Matching a chosen ionisation energy among films with (11-20) faces: a worked exercise

There are 11 candidates, all of them films with (11-20) faces. We want one with an ionisation energy of 9.0 eV, accurate to 0.1 eV. The calculations use HSE06@PBE, run in GPAW 26.7.0. The geometries used here come from an earlier relaxation with PBEsol. Before starting, we collect the band gap of each candidate. These results come from earlier calculations and appear in the table below.

```
candidate        crystal structure              film  band gap (eV)
MgCdSe2(11-20)                P3m1             6.4 Å          3.019
Si2Sn(11-20)                  P3m1   6.2 Å, H-capped          2.062
CsBrF6(11-20)                  R-3             4.0 Å          4.981
SnC(11-20)                wurtzite  10.7 Å, H-capped          2.771
ZnCdSeS(11-20)                P3m1             4.0 Å          3.537
MgCdTe2(11-20)                P3m1             9.1 Å          2.817
MgZn2Te3(11-20)               P3m1             8.7 Å          2.842
BaCa2S3(11-20)               P-3m1             6.2 Å          2.534
GaAlP2(11-20)                 P3m1             9.6 Å          2.354
CdPbSeS(11-20)                 R3m             4.0 Å          2.461
Ag2BrCl(11-20)                R-3m             3.9 Å          2.953
```

For films with (11-20) faces, earlier results link the band gap to the ionisation energy. A larger band gap mostly comes with a higher ionisation energy. The search follows this trend. Step 1: calculate SnC(11-20). The result is 5.0 eV. We are below the target. We therefore move to a larger band gap. The candidate ZnCdSeS(11-20) has 3.537 eV and gives 6.8 eV. The last result lies below the target. We pick CsBrF6(11-20), since its band gap of 4.981 eV is larger. Its result is 9.0 eV. The value matches the target within the tolerance. This crystal is the one sought, found after three runs.